## Finding the pressure at which Ni7Si2Ge2 (P3m1) reaches a wanted volume per atom

Using UPET with PET-OMat-S, we search for the pressure at which the volume per atom of Ni7Si2Ge2 (P3m1) equals 11.54 Å³, allowing 0.02 Å³. Runs can be performed at 0, 2, 4, 6 and 8 GPa, but not at any intermediate setting.

Starting at 2 GPa, we obtain 11.89 Å³. So far the value is too high. We know that pressure lowers the volume per atom, so the search continues with 4 GPa and obtains 11.76 Å³. The last two runs suggest, on a straight line, a setting of about 7.4 GPa. We use 8 GPa and get 11.53 Å³. The result falls within the tolerance, and no further runs are needed.